Screening crystals of two elements for a target elastic constant C11

The question here is which of 12 crystals of two elements has an elastic constant C11 of 433.48 GPa, within 10.00 GPa. The elastic constant C11 is calculated one candidate at a time with WC in GPAW 26.7.0.

The following table lists the volume per atom of each candidate, taken from earlier calculations.

<table>
<tr><th>candidate</th><th>structure</th><th>volume per atom (Å³)</th></tr>
<tr><td>BaO</td><td>rock salt</td><td>20.990</td></tr>
<tr><td>InAs</td><td>zinc blende</td><td>28.110</td></tr>
<tr><td>PtSe</td><td>rock salt</td><td>17.863</td></tr>
<tr><td>AlAs</td><td>wurtzite</td><td>22.936</td></tr>
<tr><td>ZnTe</td><td>zinc blende</td><td>27.786</td></tr>
<tr><td>ZrZn3</td><td>Cu3Au type</td><td>16.087</td></tr>
<tr><td>HfZn</td><td>CsCl type</td><td>17.348</td></tr>
<tr><td>MnFe</td><td>CsCl type</td><td>10.807</td></tr>
<tr><td>InAs</td><td>wurtzite</td><td>28.090</td></tr>
<tr><td>HgTe</td><td>zinc blende</td><td>34.615</td></tr>
<tr><td>ScN</td><td>rock salt</td><td>11.140</td></tr>
<tr><td>LaZn</td><td>CsCl type</td><td>25.154</td></tr>
</table>

The choice of candidates is guided by earlier results for crystals of two elements, in which a larger volume per atom mostly came with a lower elastic constant C11.

The search begins with HgTe. Its calculated elastic constant C11 is 52.16 GPa.

The result lies below the target. We therefore move to a smaller volume per atom and calculate ScN (11.140 Å³), which yields 431.59 GPa.

It matches the target of 433.48 GPa within the tolerance, and the search stops after two runs.